## ZnCO3 (R-3c): finding the pressure that gives the wanted elastic constant C12

At what pressure does the elastic constant C12 of ZnCO3 (R-3c) reach 147.24 GPa, within 4.00 GPa? We answer this with PBEsol calculations in Quantum ESPRESSO. Keep the available settings in mind. They are 0, 2.5, 5 and 10 GPa, and nothing in between.

The first run, at 10 GPa, gives 158.05 GPa. The first run sat at one end of the settings, and the value was too high. There is nowhere to go but the other way. So the next run uses 2.5 GPa, which gives 127.08 GPa. The linear estimate from the last two runs is about 7.4 GPa. The nearest setting is 5 GPa. There we get 137.30 GPa. Neither 5 GPa nor 10 GPa gives a result within the tolerance. These two settings sit next to each other, and 147.24 GPa lies between what they give. So there is no setting left to try. The nearest result comes from 5 GPa: 137.30 GPa. Joining the two results with a straight line gives about 7.4 GPa for the target.